The question here is at which thickness of a film with (001) faces the surface energy of Al2O3 (C2/m) reaches 0.930 J/m², within 0.030 J/m², and calculations with PBE in Quantum ESPRESSO are used to answer it. The search is confined to the settings 5.5, 11, 16.5 and 22 Å, since these are the only ones at which a run can be made.

At 16.5 Å, the starting point, the result is 1.450 J/m². Being too high, this calls for a change of setting, but its direction cannot be told from one run. A second run at 11 Å gives 1.440 J/m². Since the last step moved towards the target without reaching it, the setting is carried on to 5.5 Å, which yields 0.945 J/m². This meets the target 0.930 J/m² within the tolerance, which concludes the search after three runs.